The strain along [001] under uniaxial stress at which Ni3PdSi4 (Pm) reaches the wanted volume per atom

Our aim was to tune the strain along [001] under uniaxial stress until the volume per atom of Ni3PdSi4 (Pm) came within 0.006 Å³ of 12.614 Å³. All runs were done in Quantum ESPRESSO 7.5 with PBEsol. Only the settings 0, +1.2, +2.4 and +3.6 % were possible for the runs.

The run at 0 % comes out at 12.529 Å³. Since stretching a crystal usually gives it more volume and our value was too low, it made sense to try +1.2 % next. That run gave 12.564 Å³.

From a straight line through the last two runs we expect the target at about +2.9 %. The nearest setting is +2.4 %, giving 12.611 Å³. This is close enough to 12.614 Å³, and we are done after three runs.